# Dependence of the density of Si2GeO6 (C2) on the biaxial strain in the (001) plane

For Si2GeO6 (C2), the biaxial strain in the (001) plane is varied until the calculated density equals 3.021 g/cm³ within 0.007 g/cm³. All runs use PBE in VASP. Calculations are available only at the settings -0.75, 0, +0.75 and +1.5 %.

Starting at 0 %, the calculation produces 3.038 g/cm³. At this stage the value was too high. It is known that stretching a crystal usually lowers its density. The search therefore turned to +1.5 %, and the result was 2.966 g/cm³. The runs at 0 % and +1.5 % enclose the target, so +0.75 %, which lies between them, is tried next and gives 3.002 g/cm³. The search ends without a suitable setting. The target of 3.021 g/cm³ falls between the results for the neighbouring settings 0 % and +0.75 %, yet both lie outside the tolerance. The nearest result is that of 0 %, at 3.038 g/cm³, and linear interpolation places the target at about +0.35 %.